**A search through crystals of four elements for a specific transverse speed of sound**

The question is which of 8 crystals of four elements has a transverse speed of sound of 3.33 km/s, within 0.06 km/s. The transverse speed of sound is calculated with PBEsol in VASP 6.6.1, one candidate at a time. Here are the mean nearest-neighbour distances of the candidates, taken from calculations done before:

| candidate | mean nearest-neighbour distance (Å) |
|---|---|
| Ru2SnSeS2 (Pc) | 2.357 |
| ScAlIn2N4 (Pm) | 2.001 |
| Nb2VCN2 (I4/mmm) | 2.100 |
| BeGeAsP (I2_12_12_1) | 2.229 |
| ZnAlInSe4 (I-4) | 2.447 |
| Al8Sb4AsP3 (I-4m2) | 2.476 |
| MgAl2GeN4 (I-4) | 1.909 |
| YScSi2O7 (C2) | 1.731 |

A rule of thumb from earlier work on crystals of four elements: where the mean nearest-neighbour distance is larger, the transverse speed of sound is mostly lower. This guides the choice here.

Starting with YScSi2O7, the result is 4.12 km/s. Too high. A larger mean nearest-neighbour distance should help, so ScAlIn2N4 is next, with a mean nearest-neighbour distance of 2.001 Å, and it gives 3.29 km/s. With 3.29 km/s, ScAlIn2N4 is close enough to 3.33 km/s. The search needed two runs.